The task is to pick out, from 9 crystals that contain zirconium, one that has a band gap of 4.2 eV within 0.2 eV. We calculate the band gap for a single candidate at a time with PBEsol, run in CP2K 2026.2.

We can draw on earlier calculations here, since they give the formation energy of every candidate. The table that follows summarizes them.

| candidate | structure | formation energy (eV/atom) |
|---|---|---|
| ZrW3Si8 | Amm2 | −0.16 |
| SrZrAl2O6 | P4/mmm | −3.05 |
| La4Zr2HfO12 | R-3 | −3.54 |
| ZrTi2Pb3O9 | Cmmm | −2.39 |
| ZrSi3O8 | P2/m | −2.78 |
| ZrTi4N5 | Immm | −1.96 |
| ZrPtSi | half-Heusler | −1.09 |
| Zr3Hf3Al6C10 | P-3m1 | −0.62 |
| Zr3HfO8 | P-4m2 | −3.56 |

For crystals that contain zirconium, earlier results suggest that a higher formation energy usually goes together with a smaller band gap. This gives us a useful hint about which candidate to try next.

A first calculation for ZrW3Si8 gives 0.0 eV. That falls short of the target, so we move to a lower formation energy and calculate La4Zr2HfO12 (−3.54 eV/atom). The result is 4.1 eV. That is close enough to 4.2 eV, which makes this crystal the one we wanted. We needed two runs to find it.